The minimum direct gap across crystals that contain sulfur and a match to the target

The question was which of these 14 crystals that contain sulfur reaches a minimum direct gap of 0.6 eV, give or take 0.1 eV. I worked through them one by one with PBEsol in FLEUR. All structures had been relaxed with PBE first, and I used them as they were.

For guidance I used the known mean atomic mass of each candidate, given in this table.

```
candidate      structure  mean atomic mass (u)
SrCuBiS3            Cmcm                    76
PbS            rock salt                   120
La2Se2S            P-6m2                    94
CuBiSCl2            Cmcm                    75
Ge6Te3Se2S          C2/m                    84
MgPb2Se2S          P-3m1                   105
Zn3SeS2             P3m1                    57
Ge2TeS                Pm                    76
MgCdSeS             P3m1                    62
Y2SO2              P-3m1                    48
Na2ZnS2             Ibam                    35
Ba3Se2S            P-6m2                   100
Na2S        antifluorite                    26
Mg2SeS             P-4m2                    40
```

From what we already know about crystals that contain sulfur, a smaller minimum direct gap usually comes with a higher mean atomic mass. That guided the next pick.

First up was Zn3SeS2, at 1.3 eV.

Too high. Next I took SrCuBiS3, whose mean atomic mass is higher (76 u), and got 1.5 eV.

This didn't follow the rule: SrCuBiS3 took me further from the target. Evidently mean atomic mass doesn't decide everything, so I continued. A higher mean atomic mass should lower the result, so Ba3Se2S (100 u) is calculated next, giving 2.2 eV.

The result for Ba3Se2S moved away from the target, against the rule of thumb, so the mean atomic mass clearly isn't all that counts. I carried on with the search. We are above the target, so we move to PbS, with a higher mean atomic mass of 120 u. Its result is 0.4 eV.

That was too low. I tried MgPb2Se2S next, with a mean atomic mass of 105 u, which is lower, and found 0.6 eV.

So this one fits, and I did not need to look further.